## Selecting from films with (010) faces by electron affinity

One at a time, 11 films with (010) faces are calculated with PBEsol in GPAW until one has an electron affinity of 4.365 eV, within 0.070 eV. The table lists the band gap of each candidate from earlier calculations.

```
candidate         crystal structure                     film  band gap (eV)
Ge3Sn2Te3S2(010)                 Cm                    8.3 Å          0.707
Au2S3(010)                     Fdd2                    3.5 Å          1.561
AgBiO2(010)                    C2/m                    5.3 Å          1.297
Si2P2S(010)                  Cmc2_1                    9.4 Å          1.143
In3As2P(010)                   Imm2                   19.2 Å          0.514
GeSe2(010)                     Fdd2                   21.6 Å          1.381
Bi4PClO4(010)                  C2/m                    7.7 Å          1.006
Pb3Se2C3O7(010)                   –   8 Å, Se at the surface          1.717
Sr2Ca2H7Cl(010)                   –  14 Å, Cl at the surface          2.964
ScInN2(010)                    Pmmn                    9.1 Å          1.403
AgIrTe4(010)                 P2_1/c                    6.6 Å          0.192
```

Among films with (010) faces, a larger band gap mostly goes with lower values of electron affinity, according to earlier results. The search uses this.

For ScInN2(010), the first candidate, the electron affinity is 2.795 eV. Too low. Moving to a smaller band gap, the next candidate is In3As2P(010) (0.514 eV), which yields 4.390 eV. That meets the target of 4.365 eV, and the search stops after two runs.